We looked for the pressure at which the band gap of Cd3Br4F2 (I4/mmm) comes to 1.87 eV, allowing a tolerance of 0.02 eV. Each run used PBE in CP2K. Calculations are available only at the following settings: 0, 1.5, 3 and 4.5 GPa.

A first calculation at 0 GPa yields 1.67 eV. The first run sat at one end of the available settings and its value came out too low. That leaves only the settings on one side, so the next run uses 3 GPa, which gives 1.98 eV. A straight-line estimate through the last two runs lands at about 1.9 GPa. Since 1.5 GPa is the nearest available setting, that was run next, giving 1.86 eV. That meets the target within the tolerance, which ends the search after three runs.